Target: a volume per atom of 10.155 Å³ for TaNb3VN5 (R3m), within 0.020 Å³. Variable: pressure. Method: PET-MAD-S 1.6 in UPET 0.3.1. Runs are available only at 0, 2, 4, 6 and 8 GPa.

Starting at 0 GPa, the calculation gives 10.383 Å³. Current result: too high. Because pressure lowers the volume per atom, the search moves to 2 GPa. Result: 10.301 Å³.

The last two runs, joined by a straight line, put the target near 5.6 GPa. The run at 6 GPa, the closest setting available, gives 10.149 Å³. The target was 10.155 Å³. This result is within tolerance, and the search stops here.